This search looks for the strain along [0001] under uniaxial stress that gives Al2GaP3 (P3m1) a c-axis lattice thermal conductivity at 300 K of 30.7 W/(m K). The tolerance is 0.3 W/(m K). Each run uses PET-OMAD-S+D3(BJ) in UPET 0.3.1. Settings are fixed in advance. They are 0, +1, +2 and +3 %, and runs are possible at these only.

The search starts at 0 %. The result is 33.8 W/(m K).

No setting lies past the one used first. That first value was too high. The search can therefore move in one direction only. It moves to +1 %, which gives 33.0 W/(m K).

The last two runs suggest, on a straight line, a setting of about +3.9 %. The nearest available one is +3 %. At +3 %, the value is 30.1 W/(m K).

The target lies between the results at +1 % and +3 %. The next run is at +2 %, between them. It gives 31.4 W/(m K).

No setting meets the target. Its value, 30.7 W/(m K), falls between the results for +2 % and +3 %. These two settings are neighbours. Both miss by more than the tolerance. +3 % comes closest, with 30.1 W/(m K). Linear interpolation puts the target at about +2.5 %.

The following table gathers every run from the text. Each appears in the order it was made.

```
strain (%)  c-axis lattice thermal conductivity at 300 K (W/(m K))
0                                                             33.8
1                                                             33.0
3                                                             30.1
2                                                             31.4
```